This page records a search for the biaxial strain in the (001) plane that brings the strain normal to the plane of Sc2SiGeO7 (Cm) to 3.3 % (tolerance 0.3 %), using MACE-MPA-0+D3(BJ) as implemented in MACE. Results can be obtained at -3, -1.5, +1.5 and +3 %, but not at intermediate or further settings.

Starting at +3 %, the calculation returns −3.2 %. So far the value is too low. It is known that a crystal that is stretched in a plane usually gets thinner across it. The search therefore continues with −1.5 %, and the result is 1.6 %.

A straight line through the last two runs reaches the target at about −3.1 %. The nearest available setting, −3 %, gives 3.1 %. This result is close enough to the target, within the stated tolerance, and the search ends at this point.

All of the runs discussed so far are collected in the table below, in chronological order.

| strain (%) | normal strain (%) |
|---|---|
| 3 | −3.2 |
| −1.5 | 1.6 |
| −3 | 3.1 |